### Setting the volume per atom of Ge2SeS (P2_1/m) by adjustment of the strain along [100] under uniaxial stress

To find the strain along [100] under uniaxial stress that brings the volume per atom of Ge2SeS (P2_1/m) to 21.986 Å³ within 0.010 Å³, a series of rev-vdW-DF2 calculations was run in VASP. Calculations are, however, available only at -2.4, -1.6, -0.8 and 0 %, so the answer must be drawn from these settings alone.

At -0.8 %, the calculation yields 22.099 Å³.

It is known that stretching a crystal usually gives it more volume. As the result obtained so far is too high, the search moves accordingly to -1.6 %, where the value is 22.023 Å³.

Continuing in the same direction to -2.4 %, one obtains 21.951 Å³.

No setting meets the requirement. The target of 21.986 Å³ lies between the results for -2.4 % and -1.6 %, which are neighbouring settings, but neither result is within the tolerance. The closer of the two is -2.4 %, with 21.951 Å³. Linear interpolation between them reaches the target at about -2.01 %.